## Adjusting the pressure to obtain a given lattice parameter b in TaVO5 (Pm)

The aim here is to find the pressure that gives TaVO5 (Pm) a lattice parameter b of 3.5918 Å within 0.0090 Å. All calculations were done with PET-OMAD-S in UPET 0.3.1. Only 0, 5, 10 and 15 GPa can be used as settings.

At 0 GPa, the first calculation yields 3.6453 Å.

At this point the result was too high. It is known that pressure usually shortens the lattice parameters, so the next run used 10 GPa and gave 3.5129 Å.

Drawing a straight line through the two most recent results puts the target at roughly 4.0 GPa. The nearest setting I can use is 5 GPa. It gives 3.5901 Å.

This falls within the tolerance, which ends the search after three runs.

All runs discussed above are listed in the table that follows, from first to last.

```
pressure (GPa)   b (Å)
0               3.6453
10              3.5129
5               3.5901
```